Our question concerns Bi2Se3 (single layer): for which share of Bi replaced by Sb is its ionisation energy equal to 5.43 eV, within a tolerance of 0.02 eV? We answer it by calculation, using VASP 6.6.1 with PBEsol. It should be kept in mind that runs are possible at 0, 16.7, 66.7, 83.3 and 100 % and at no other settings.

At 83.3 %, the calculated value is 5.48 eV.
Because the value is too high and one run gives no sense of direction, we make a second run, at 66.7 %. This gives 5.50 eV.
The change went the wrong way. A run on the other side, at 100 %, yields 5.42 eV.
The result meets the target of 5.43 eV within the tolerance, and no further runs are needed.
Interpolating between the calculated points, we expect exactly 5.43 eV at about 97.2 %.